The task is to find the pressure that brings the density of TaNbC2 (P4/mmm) to 11.3 g/cm³ within 0.1 g/cm³. To this end, calculations were performed with PET-OMat-S in UPET. Only the settings 0, 2.5, 5 and 10 GPa are open to calculation in the present work.

The initial run was made at 0 GPa and produced 10.9 g/cm³.

The value obtained so far is too low. Since pressure raises the density, the next run was made at 5 GPa, which gives 11.1 g/cm³.

A linear estimate from the last two results places the target at about 10.0 GPa. The run was made at 10 GPa, the closest setting available, and yielded 11.3 g/cm³.

The result is within the tolerance, so no further runs are required.

The runs described above are listed below in the order in which they were carried out.

```
pressure (GPa),density (g/cm³)
0,10.9
5,11.1
10,11.3
```